Calculations with GLLB-SC in GPAW 26.7.0 are run on one candidate at a time to find which of 9 crystals of space group C2/m has a minimum direct gap of 5.2 eV, within 0.2 eV. All structures were relaxed with HSE06 before these calculations.

Listed below is the mean atomic mass of each candidate, known beforehand.

| candidate | mean atomic mass (u) |
|---|---|
| V2Zn2O7 | 31 |
| KTlO | 86 |
| Nb2O5 | 38 |
| SnPb5Te6 | 160 |
| AlWO4 | 46 |
| SnPb5S6 | 112 |
| In2Ge2O7 | 44 |
| Ba2TaBiO6 | 76 |
| Y2C3N6 | 27 |

Earlier results for crystals of space group C2/m show that those with a higher mean atomic mass mostly have a smaller minimum direct gap, which guides the choice.

The search starts with V2Zn2O7, which gives 4.1 eV. Below target. Next is Y2C3N6, whose mean atomic mass is lower, at 27 u. It returns 5.1 eV. Close enough to 5.2 eV, so this crystal is the one looked for.